### A wanted minimum direct gap within a set of crystals that contain aluminium

Among 10 crystals that contain aluminium, we look for a minimum direct gap of 2.9 eV, within 0.1 eV. The minimum direct gap of each candidate is calculated in turn, with rev-vdW-DF2 in CP2K.

The table below lists the mean nearest-neighbour distance of each candidate, taken from earlier calculations.

```
candidate	mean nearest-neighbour distance (Å)
Y3Al2InN6 (P31m)	2.0369
BaAlSiH (P3m1)	2.1482
Al2O3 (R-3c)	1.8675
Al5InN6 (P3m1)	1.9160
Al4Bi2SbP (Pmm2)	2.6373
YAl2N3 (Immm)	2.0789
Zn2AlAgTe4 (I-42m)	2.6792
AlBN2 (P-62m)	1.5578
AlBP2 (R3m)	2.0880
ScAl4InN6 (Cm)	1.9405
```

For crystals that contain aluminium, earlier results give a useful rule: the mean nearest-neighbour distance and the minimum direct gap mostly move in opposite directions, so a larger mean nearest-neighbour distance points to a smaller minimum direct gap. We let this guide the search.

The search starts at Al4Bi2SbP, and the minimum direct gap we obtain is 0.2 eV. The result is below the target, so the next candidate should have a smaller mean nearest-neighbour distance. We take YAl2N3, whose mean nearest-neighbour distance is 2.0789 Å, and get 1.9 eV. A linear estimate from the last two results points to a mean nearest-neighbour distance near 1.7504 Å. The closest remaining candidate is Al2O3 (1.8675 Å), which gives 5.9 eV. Fitting a straight line through the last two points, we aim for a mean nearest-neighbour distance of about 2.0261 Å. That leads us to Y3Al2InN6 (2.0369 Å), which gives 1.2 eV. Drawing a straight line through the two latest results, we expect the target at a mean nearest-neighbour distance of about 1.9756 Å. We take ScAl4InN6, at 1.9405 Å, and obtain 2.9 eV. So ScAl4InN6 is the crystal we were looking for, with 2.9 eV, found in five runs.